At what pressure does the lattice parameter a of FeNiP2Br2 (Pm) reach 5.072 Å, within 0.010 Å? We answer this with calculations using PET-MAD-S 1.6 in UPET. Only the following settings are available for runs: 0, 3, 6 and 9 GPa.

The first run, at 0 GPa, gives 5.364 Å.

Our current result is too high. We know that pressure usually shortens the lattice parameters, and this tells us to move to 6 GPa. There the value is 5.132 Å.

Still short of the target, we go on in the same direction to 9 GPa, which yields 5.073 Å.

That is within the tolerance, and the search is complete.